For NbWS4 (single layer), we searched for the biaxial strain in its plane yielding a work function of 6.277 eV within 0.005 eV, with each run calculated at the LDA level in SIESTA 5.4.2. All calculations were carried out on structures that had been relaxed beforehand using PBEsol. Runs can be carried out only at 0, +1, +2 and +4 %, with no intermediate settings.

At 0 %, the initial run returns 6.175 eV. With the first run placed at one end of the range of settings and its result too low, all remaining candidates lie on a single side. Among them, +2 % comes next, and it gives 6.226 eV. From a straight line through the last two points, the target should lie at roughly +4.0 %. The run at +4 %, the nearest setting available, yields 6.277 eV. With this result inside the tolerance, the search stops, having taken three runs in total.